## Screening crystals with the zinc-blende structure for a target elastic constant C11

Which of 11 crystals with the zinc-blende structure has an elastic constant C11 of 51 GPa within 9 GPa? Candidates calculated in turn with PET-MAD-S 1.6 using UPET.

Known values of mean nearest-neighbour distance from previous calculations, per candidate:

| candidate | mean nearest-neighbour distance (Å) |
|---|---|
| AlSb | 2.678 |
| BeSe | 2.236 |
| AlAs | 2.460 |
| BN | 1.561 |
| AlN | 1.892 |
| AgS | 2.445 |
| SnC | 2.187 |
| CuI | 2.603 |
| AlP | 2.371 |
| GaAs | 2.457 |
| HfC | 2.176 |

Previous results for crystals with the zinc-blende structure: larger mean nearest-neighbour distance, mostly lower elastic constant C11. Used to order the candidates.

GaAs first. Result 101 GPa. Above target, so larger mean nearest-neighbour distance next: CuI, mean nearest-neighbour distance 2.603 Å, gives 57 GPa. That meets the target of 51 GPa, so this crystal is the one looked for. Stopped after two runs.